## A crystal with a target mean nearest-neighbour distance among crystals of space group C2/m

I searched 14 crystals of space group C2/m for a mean nearest-neighbour distance of 1.980 Å, with a tolerance of 0.030 Å, calculating one candidate at a time with LDA in VASP. Here are the candidates with their known mean atomic mass:

```
candidate	mean atomic mass (u)
NbAl6Mo	43.8
Al8CoNi3	37.6
TaMo3N2	82.8
Ni3Sn4	93.0
In2Ge2O7	44.3
AlGaO3	28.9
Si4Sn	46.2
NiCu5	62.7
LiAsI4	98.2
NbVGa6	70.3
Ge3SnO8	38.7
Cr3SnO8	33.6
WMo3N2	83.3
Si5Sn	43.2
```

Among crystals of space group C2/m, a higher mean atomic mass has mostly gone with a larger mean nearest-neighbour distance in earlier results. I relied on that when picking candidates.

1. First I calculated Al8CoNi3 and got 2.403 Å.
2. This is too high, so a crystal with a lower mean atomic mass is next: AlGaO3, with 28.9 u. It gives 1.832 Å.
3. Fitting a straight line to the last two results, the target should be at a mean atomic mass of roughly 31.2 u. The closest remaining candidate is Cr3SnO8 (33.6 u), which gives 1.885 Å.

I'm wrapping this up after three runs without finding a suitable crystal. The results and the search rule both put the mean atomic mass I need between 33.6 u and 37.6 u, with 1.980 Å as the goal. Of the remaining candidates, none lies in that interval. The best I have is Cr3SnO8, which came out at 1.885 Å.